The aim is to find the pressure at which CaGa2 (P6_3/mmc) has a lattice parameter a of 4.516 Å, within 0.002 Å. Each run is a PBE calculation in SIESTA 5.4.2. The search is limited to the settings 0, 0.5, 1 and 2 GPa, since runs are possible there and nowhere else.

The first run, at 2 GPa, gives 4.473 Å. So far the result is too low. It is known that pressure usually shortens the lattice parameters. This points to 1 GPa as the next setting, which gives 4.492 Å.

A linear estimate from the last two runs points to about -0.26 GPa. The closest setting on offer is 0 GPa. It gives 4.516 Å. That lies within the tolerance around the target of 4.516 Å. The search stops here.

The table below lists every run described above, in the order in which it was made.

| pressure (GPa) | a (Å) |
|---|---|
| 2 | 4.473 |
| 1 | 4.492 |
| 0 | 4.516 |